**Which of the niobium-doped crystals that contain oxygen has the wanted change in volume per atom**

Which of 9 niobium-doped crystals that contain oxygen has a change in volume per atom of -0.833 %, within 0.100 %? To find out, the change in volume per atom is calculated with PBEsol in GPAW 26.7.0 for one candidate at a time.

For each candidate, the distance to the site's neighbours is already known from earlier calculations, and we list it below.

| candidate | crystal structure | defect | mean distance to neighbours (Å) |
|---|---|---|---|
| W3MoO12 | Pmm2 | Nb-doped, cell of 32 atoms | 1.9214 |
| TiSi2O6 | C2 | Nb-doped, cell of 36 atoms | 1.8922 |
| Ta2O5 | Pbam | Nb-doped, cell of 28 atoms | 1.9160 |
| Zr3HfO8 | Pmm2 | Nb-doped, cell of 24 atoms | 2.0002 |
| ZrO2 | P4_2/nmc | Nb-doped, cell of 24 atoms | 1.9932 |
| TiO2 | P4_2/mnm | Nb-doped, cell of 24 atoms | 1.9783 |
| ScTa2AlO8 | Imm2 | Nb-doped, cell of 36 atoms | 1.9907 |
| WMoO6 | P4mm | Nb-doped, cell of 32 atoms | 1.9181 |
| TeSO6 | R-3 | Nb-doped, cell of 32 atoms | 1.9589 |

Among niobium-doped crystals that contain oxygen, a larger distance to the site's neighbours mostly goes with a smaller change in volume per atom, as earlier results show. This tells us which candidates to try first. The first candidate is Nb-doped TiSi2O6. Its change in volume per atom is 2.064 %. To bring the value down, the next candidate is Nb-doped ZrO2, with a larger distance to the site's neighbours, namely 1.9932 Å. Its result is -0.817 %. The result agrees with the target within the tolerance, so the search ends with this crystal.